**Adjusting the strain along [0001] under uniaxial stress to obtain a target effective hole mass for Ga3In5Se6S2 (P3m1)**

Calculations with PBE+D3(BJ) in VASP were used to establish the strain along [0001] under uniaxial stress at which Ga3In5Se6S2 (P3m1) attained an effective hole mass of 0.181 mₑ, with a tolerance of 0.005 mₑ. The grid of settings comprised -1.6, -0.8, 0, +0.8 and +1.6 % only.

The search began at 0 %, where the value was 0.202 mₑ. Since the value was above the target and one run gave no indication of direction, a second calculation was performed at +0.8 %, yielding 0.228 mₑ.

From the last two points, a linear estimate put the target at roughly -0.65 %. The closest setting, -0.8 %, was used next and gave 0.179 mₑ. The result met the target of 0.181 mₑ within the tolerance, so no further runs were made.